Biaxial strain in the (100) plane required for a specified density in Sc3Ga2N5 (I4/mmm)

The task is to determine the biaxial strain in the (100) plane that brings the density of Sc3Ga2N5 (I4/mmm) to 5.318 g/cm³ within 0.010 g/cm³. All runs use PET-MAD-S 1.6 in UPET 0.3.1. Calculations can be carried out for 0, +1, +2 and +3 % only, and at no other setting.

A first calculation at 0 % returns 5.402 g/cm³. Status: too high. Because stretching a crystal usually lowers its density, the search moves to +1 %, which yields 5.320 g/cm³. The target of 5.318 g/cm³ is met within tolerance, and the search stops here.